Which of 10 films with (11-20) faces has a surface energy of 2.026 J/m², within a tolerance of 0.070 J/m²? To answer this, the surface energy is computed for each candidate in turn with r2SCAN in VASP. Previous calculations have established the mean nearest-neighbour distance of each candidate, and these values are summarized in the table.

| candidate | crystal structure | film | mean nearest-neighbour distance (Å) |
|---|---|---|---|
| InAgSn(11-20) | P3m1 | 6.9 Å | 2.810 |
| InBSb2(11-20) | P3m1 | 4.0 Å | 2.356 |
| GaInAsN(11-20) | P3m1 | 3.7 Å | 2.031 |
| TaB2(11-20) | P6/mmm | 7.7 Å | 1.981 |
| Cd2PI(11-20) | P3m1 | 6.5 Å | 2.572 |
| Ba2Li2CS(11-20) | P-6m2 | 8.3 Å | 2.404 |
| KBiS2(11-20) | R-3m | 8.3 Å | 2.717 |
| SnPb4Te5(11-20) | R-3m | 9.1 Å | 3.038 |
| Al2InBP4(11-20) | P3m1 | 5.6 Å | 2.208 |
| SnPb2Te2Se(11-20) | P-3m1 | 8.9 Å | 2.917 |

Prior results for films with (11-20) faces suggest that the surface energy is mostly lower where the mean nearest-neighbour distance is larger, and the search makes use of this relation.

The initial candidate, Cd2PI(11-20), gives a value of 0.295 J/m². Since the value falls short of the target, the search turns to a crystal with a smaller mean nearest-neighbour distance, namely TaB2(11-20) (1.981 Å). The result is 2.282 J/m². A straight line through the last two results places the target at a mean nearest-neighbour distance of about 2.057 Å. Among the remaining candidates, GaInAsN(11-20) comes nearest, with 2.031 Å, and gives 0.516 J/m². The search ended without a match. The results obtained and the rule that guided the search indicate that the sought crystal would have a mean nearest-neighbour distance between 1.981 Å and 2.031 Å, yet none of the remaining candidates falls within that range. The closest result was that of TaB2(11-20), at 2.282 J/m².